The task is to find the share of Sb replaced by As that brings the density of MnSb (NiAs type) to 6.728 g/cm³, within 0.020 g/cm³. Each run uses PBE in CP2K. Runs are possible at 0, 25, 50, 75 and 100 % only.

Starting at 25 %, the calculation gives 6.798 g/cm³. The value is too high, and a single run gives no direction, so the next run uses 75 %. It yields 6.541 g/cm³. By a linear estimate from the last two runs, the target lies at about 39 %. At the nearest setting, 50 %, the result is 6.681 g/cm³. Between the neighbouring settings 25 % and 50 % the result passes 6.728 g/cm³, yet neither setting reaches the tolerance. The search reports 50 % as the closest, with 6.681 g/cm³, and estimates from a straight line that the target lies at about 40 %.